This section determines the number of layers that brings the minimum direct gap of MoTeSe (P-3m1) to 1.610 eV, to within 0.020 eV, using GLLB-SC as implemented in GPAW. Structural relaxation was done separately, with PBE+D3(BJ), before the properties were calculated. Calculations are available only at the settings 1, 2, 3 and 4 layers.

Starting at 1 layer, the calculation produces 1.950 eV. First run: extreme setting, value too high. Only the settings on one side remain, so 2 layers comes next. Result: 1.619 eV. Since this value is within the tolerance of the target value, no further runs are needed.